For MgSnO2 (single layer), the biaxial strain in its plane required for an electron affinity of 2.862 eV within 0.010 eV is located by successive PBE runs in VASP. Calculations are available only at the following settings: -2, -1, 0, +1 and +2 %.

An initial run at 0 % gives 2.804 eV. Since the value is too low and its dependence on the setting is unknown, a second point at -2 % is calculated: 2.922 eV. A straight line through the last two runs reaches the target at about -1.0 %. The nearest available setting, -1 %, gives 2.858 eV. This agrees with the target within the tolerance. The search ends after three runs.